Aim: find which of 10 crystals of three elements reaches a formation energy of -0.723 eV/atom, give or take 0.100 eV/atom. Method HSE06, program VASP, one crystal at a time. For each candidate the volume per atom is already known from earlier calculations, as follows.

```
candidate	structure	volume per atom (Å³)
GaIn3S6	P1	26.07
LaCuO2	P6_3/mmc	18.08
LiTaO3	R3c	10.51
LiTaSe3	R3c	21.91
SrHfO3	R-3c	13.57
Hg3PbSe4	P-43m	32.05
Zn2GeO4	Cmmm	10.47
Ba4SO3	Cmce	23.79
Cd2SeS	I-42d	27.21
CsNa2Sb	Heusler	32.83
```

I go by a trend from earlier results for crystals of three elements: the ones with a larger volume per atom mostly also have a higher formation energy.

1. The first crystal I calculate is LiTaSe3, with a formation energy of -0.878 eV/atom.
2. That is below the target. I move to a larger volume per atom and take Ba4SO3 (23.79 Å³), which gives -2.389 eV/atom.
3. For Ba4SO3 the value went the wrong way despite its volume per atom, so the rule of thumb does not hold every time. The search continues. Since the value is too low, I pick CsNa2Sb, whose volume per atom is larger at 32.83 Å³. Result: -0.432 eV/atom.
4. Drawing a straight line through the last two points, I expect the target near a volume per atom of 31.49 Å³. I take Hg3PbSe4 (32.05 Å³) and get -0.301 eV/atom.
5. Against the rule of thumb, Hg3PbSe4 takes me further from the target. The volume per atom alone does not decide it, and I go on. Since the value is too high, I pick Cd2SeS, whose volume per atom is smaller at 27.21 Å³. Result: -0.748 eV/atom.

It matches -0.723 eV/atom within the tolerance, so this is the crystal I wanted.